Calculations with PBE in SIESTA 5.4.2 were used to find the pressure that brings the density of ZrPtGe (half-Heusler) to 10.078 g/cm³ within 0.020 g/cm³. Within this data set, the setting takes the values 0, 2, 4 and 6 GPa only.

A first run was made at 0 GPa. It gives 9.953 g/cm³. The value obtained so far is too low, and pressure raises the density. The search therefore moved to 2 GPa, where the result is 10.079 g/cm³. The deviation from the target of 10.078 g/cm³ is within the tolerance, and the search ends after two runs.